# Finding the biaxial strain in the (001) plane at which Ni2Pd2SiGe3 (Pm) reaches a target density

Which biaxial strain in the (001) plane gives Ni2Pd2SiGe3 (Pm) a density of 8.209 g/cm³? We accept results within 0.010 g/cm³. The calculations use Quantum ESPRESSO with PBE. The available settings are -3, -2, -1 and 0 %. Runs at any other setting are not possible.

We begin with 0 % and obtain 8.082 g/cm³. So far the result is too low. Because stretching a crystal usually lowers its density, the next setting is -1 %. It gives 8.148 g/cm³. By a straight line through the last two runs, the target lies near -1.9 %. The nearest setting is -2 %. It yields 8.214 g/cm³. The result lies within the tolerance of the target value. We stop.